The biaxial strain in the (001) plane is varied until the mean nearest-neighbour distance of Si5Ge3 (Amm2) lies within 0.003 Å of 2.395 Å. The mean nearest-neighbour distance is obtained with Tersoff in LAMMPS 22 Jul 2025. Only the settings 0, +1.5, +3 and +4.5 % are available for calculation.

The search starts at 0 %, which gives 2.376 Å. The last result was too low. The relevant physical fact is that stretching a crystal usually moves its atoms apart. Accordingly, +3 % was chosen next. This run gave 2.403 Å.

A linear estimate gives about +2.1 %. The nearest setting that can be used is +1.5 %. It gives 2.389 Å. The settings +1.5 % and +3 % are neighbours among those available. The target of 2.395 Å lies between their results. Neither result is within the tolerance. The closer one comes from +1.5 %, with 2.389 Å. A straight line between the two results reaches the target at about +2.1 %.